Search over the biaxial strain in the (0001) plane for a target mean nearest-neighbour distance of NbCo6W (P-6m2)

The question was at which biaxial strain in the (0001) plane NbCo6W (P-6m2) would have a mean nearest-neighbour distance of 2.411 Å, to within 0.004 Å. Calculations with PBEsol in GPAW were used to answer it. For this question, the available settings were -2.4, -1.2, 0, +1.2 and +2.4 %, and each run used one of these values.

The first setting tried was -1.2 %, and the result was 2.435 Å.

At this point the value was too high. From physics, stretching a crystal usually moves its atoms apart. Following this, -2.4 % was run next and gave 2.409 Å.

This result was close enough to the target of 2.411 Å, and the search was stopped after two runs.

By interpolating between the runs, I estimated that exactly 2.411 Å would be reached at about -2.31 %.